Our search covers 12 crystals of three elements. The target is a degree of spin polarisation near the Fermi level of 56.67 % with a tolerance of 4.00 %. Each step is one calculation with PBE in GPAW 26.7.0. For every candidate, the mean nearest-neighbour distance is already known from earlier calculations. Here they are.

```
candidate                  mean nearest-neighbour distance (Å)
CoMoSi (half-Heusler)                                    2.404
BaIrO3 (cubic perovskite)                                2.202
Fe4Co3Ni (Cmmm)                                          2.465
BaCo2As2 (I4/mmm)                                        2.552
Mn3FeGe4 (R3)                                            2.408
CoNiW2 (P4/mmm)                                          2.615
Cr3Co3Bi2 (P-6m2)                                        2.474
VGeO4 (Cmmm)                                             1.919
FeNiO2 (P4/mmm)                                          2.106
VGe2Pb (R3m)                                             2.680
ScFeGe (P-62m)                                           2.583
Ti4CuPd (P4/mmm)                                         2.603
```

In earlier results for crystals of three elements, crystals with a larger mean nearest-neighbour distance mostly show a lower degree of spin polarisation near the Fermi level. The choice of candidate follows this trend.

We start the search with VGe2Pb and obtain 8.20 %. We are below the target, so the next crystal should have a smaller mean nearest-neighbour distance. CoMoSi fits, with 2.404 Å, and gives 54.97 %. This crystal meets the target of 56.67 %. The search took two runs.